The task is to find the biaxial strain in the (010) plane that brings the density of Ag5SbS4 (Cmc2_1) to 6.523 g/cm³. A deviation of up to 0.009 g/cm³ is accepted. We use PET-OMAD-S in UPET 0.3.1. We can compute results at -2, -1, 0, +1 and +2 %, and at no other setting.

At 0 %, the first run yields 6.574 g/cm³. A value that is too high calls for a change of setting. Since stretching a crystal usually lowers its density, the change went toward +1 %. This gave 6.520 g/cm³.

This matches the target within the tolerance, so the search ends after two runs. The runs suggest, by interpolation, that 6.523 g/cm³ is reached exactly at about +0.94 %.